Which of the crystals of three elements had the wanted effective hole mass

The goal was to find, among 10 crystals of three elements, a crystal with an effective hole mass of 0.329 mₑ, give or take 0.030 mₑ. Candidates were calculated one by one with LDA in GPAW. Previous calculations supplied the starting point, namely the minimum direct gap of each candidate, listed here.

```
candidate              minimum direct gap (eV)
Zn5HgTe6 (P3m1)                           0.54
ZnHgS2 (P6_3mc)                           0.39
Y5GaN6 (P-6m2)                            1.05
ZnCd2Se3 (I-4m2)                          0.58
Al2SeS (P-6m2)                            2.22
Na5LiS6 (Amm2)                            1.56
ScPdSb (half-Heusler)                     1.28
GaInS3 (Cm)                               1.17
CdPbS2 (P-4m2)                            1.15
MgPbSe2 (P3m1)                            1.34
```

The choice of candidates drew on a pattern seen earlier in crystals of three elements: where the minimum direct gap was larger, the effective hole mass was mostly larger as well. CdPbS2 was calculated first. Its effective hole mass came to 0.753 mₑ. Too high, and the search moved to a smaller minimum direct gap, choosing ZnHgS2 (0.39 eV), which gave 0.165 mₑ. A linear estimate from the last two results pointed to a minimum direct gap of roughly 0.60 eV. The closest candidate left was ZnCd2Se3 (0.58 eV), which gave 0.145 mₑ. Contrary to the rule of thumb, ZnCd2Se3 took the value further from the target. The minimum direct gap alone did not decide the outcome, and the search continued. Since the value was below the target, Y5GaN6 was tried next, with a larger minimum direct gap of 1.05 eV. The result was 0.325 mₑ. This settled it: Y5GaN6 reached 0.325 mₑ, meeting the target of 0.329 mₑ after four runs.